Identifying a crystal with a set net spin moment per atom among crystals of space group Pmm2

Using FLEUR with revPBE, net spin moment per atom is calculated candidate by candidate to find which of 9 crystals of space group Pmm2 reaches 1.213 μB within 0.020 μB. Geometry relaxation had been carried out with PBEsol before these calculations. The table below lists the density of states near the Fermi level of each candidate, known from earlier calculations.

| candidate | DOS within 0.2 eV of the Fermi level (states/eV per atom) |
|---|---|
| MnFeNi3Pt3 | 0.659 |
| MnFeNi3Pd3 | 0.688 |
| MnCoNi6 | 1.144 |
| MnFeNi6 | 0.962 |
| Ni6PdPt | 1.803 |
| MnFeCoNi5 | 0.739 |
| MnNi6Pt | 1.330 |
| FeNi6Pt | 1.239 |
| MnCoNi5Os | 1.165 |

Within crystals of space group Pmm2, previous results link a higher density of states near the Fermi level mostly to a smaller net spin moment per atom. The next candidate is chosen with this in mind. First in line is MnFeNi6, with a net spin moment per atom of 1.170 μB. Next is MnFeNi3Pd3, whose density of states near the Fermi level of 0.688 states/eV per atom is lower. Its result is 1.204 μB. This identifies the crystal sought, which concludes the search.